Target longitudinal speed of sound: a search among crystals of space group R-3m

We are looking among 13 crystals of space group R-3m for one with a longitudinal speed of sound of 6.21 km/s, give or take 0.10 km/s. Candidates are calculated one by one with MACE-MPA-0 in MACE.

We already have the mean atomic mass for all candidates, as shown in the table.

\begin{tabular}{lr}
\hline
candidate & mean atomic mass (u) \\
\hline
Pb2SeS & 131 \\
Ca3In3CdPb & 98 \\
Mn2CdFe4Ge & 65 \\
Nb3Al & 76 \\
Sn5Te2Se3 & 109 \\
NbGeO4 & 38 \\
TaCu & 122 \\
MnCoS2 & 44 \\
In4AsP3 & 78 \\
Ga4C3 & 45 \\
MgZnSe2 & 62 \\
In4C3 & 71 \\
Si3Ge & 39 \\
\hline
\end{tabular}

For crystals of space group R-3m, earlier results point to a trend: as the mean atomic mass goes up, the longitudinal speed of sound mostly goes down. So a higher mean atomic mass suggests a lower longitudinal speed of sound, and we pick accordingly.

1. The first candidate is Pb2SeS, and its longitudinal speed of sound comes out at 3.17 km/s.
2. That is too low, so we move to a crystal with a lower mean atomic mass: MgZnSe2, at 62 u. It gives 4.60 km/s.
3. Since the value is too low, we try NbGeO4, which has a lower mean atomic mass of 38 u. Result: 7.15 km/s.
4. A straight line through the last two results puts the target at a mean atomic mass of about 47 u. Of the crystals left, Ga4C3 comes nearest, at 45 u, and it gives 6.15 km/s.

This crystal fits the requirement, which wraps up the search after four runs.